The aim is to identify which of 13 crystals that contain gallium has a minimum direct gap of 2.0 eV within 0.1 eV. Candidates are calculated one after another with LDA in SIESTA.

Values of volume per atom from earlier calculations are given for each candidate in the following table.

| candidate | structure | volume per atom (Å³) |
|---|---|---|
| Ga3In3WO12 | R3 | 11.12 |
| YSc2GaN4 | C2/m | 11.41 |
| Ga4PN3 | P-6m2 | 16.74 |
| Ga5AsP4 | R3m | 20.36 |
| GaInTe5 | I-4 | 31.05 |
| AlGaIn2P4 | R3m | 22.56 |
| Al2Ga3InN6 | P3m1 | 11.49 |
| Ga4In4As3P5 | P1 | 23.37 |
| Mg3Ga2Cl2O5 | I4/mmm | 12.68 |
| Ga7As5P2 | R3m | 21.65 |
| Ga3AsP2 | Imm2 | 20.76 |
| AlGaIn2N4 | Pm | 12.80 |
| Ga4InAs2P3 | R3m | 21.88 |

In earlier results for crystals that contain gallium, the minimum direct gap is mostly smaller when the volume per atom is larger. The selection of candidates is based on this.

As the first candidate, Ga4PN3 is calculated, and its minimum direct gap comes out as 0.3 eV.

The last result falls short of the target. A candidate with a smaller volume per atom is therefore calculated: Ga3In3WO12 (11.12 Å³), which yields 2.4 eV.

Drawing a straight line through the last two points, the target should sit near a volume per atom of 12.19 Å³. Mg3Ga2Cl2O5 is nearest among those left, with 12.68 Å³, and comes out at 2.3 eV.

A larger volume per atom is sought in the next candidate because the last result lies above the target. This leads to AlGaIn2N4, with 12.80 Å³, which gives 0.9 eV.

The search was concluded without a match after four runs. Based on the results obtained and the rule used to guide the search, the sought crystal is expected to have a volume per atom between 12.68 Å³ and 12.80 Å³, but none of the untried candidates falls within this range. The closest result was obtained for Mg3Ga2Cl2O5, with 2.3 eV.